For Ge3Sn3N8 (P-6), the biaxial strain in the (0001) plane is to be found at which the volume per atom equals 14.8 Å³ to within 0.1 Å³. The question is answered by calculations with SevenNet-l3i5, using SevenNet 0.13.0. No settings other than -3, -2, -1 and 0 % were considered in the calculations.

The value obtained in the first run, at -2 %, is 14.4 Å³. The next run used 0 %, which gave 14.9 Å³. This setting was chosen on the side indicated by physics, since stretching a crystal usually gives it more volume and the preceding value was too low. The target 14.8 Å³ is thereby reached within the tolerance, and no further runs were made. From an interpolation between the runs, exactly 14.8 Å³ is expected at about -0.40 %.